Using PBEsol in FLEUR, we go through 11 crystals that contain calcium one at a time, looking for an effective hole mass of 0.331 mₑ within 0.050 mₑ. The crystal structures had been relaxed beforehand, using r2SCAN.

Here is the band gap for each candidate, taken from earlier calculations.

```
candidate,structure,band gap (eV)
Ca3SeS2,P-3m1,2.0
Ca2ZrTiO6,P4/mmm,1.7
CsCaBr3,cubic perovskite,4.3
CaSe,rock salt,2.0
BaCaZrTiO6,F-43m,2.4
Ca6Si2SO,C2/m,0.6
CaZrTiPbO6,I-4,2.5
Rb2CaH4,I4/mmm,3.1
Ca2ZnO3,P-3m1,3.0
CaMgSe2,P4/mmm,1.3
Ca2ZrTiO6,Fm-3m,2.4
```

We can use a trend from earlier results. For crystals that contain calcium, the effective hole mass is mostly larger where the band gap is larger.

Starting with CaZrTiPbO6, we get 1.341 mₑ.

Too high, so we move to a smaller band gap and try Ca6Si2SO (0.6 eV), which gives 0.206 mₑ.

The value is too low. Going to a larger band gap, the next candidate is CaMgSe2 at 1.3 eV, giving 0.312 mₑ.

Close enough to 0.331 mₑ. This crystal is the one we were after.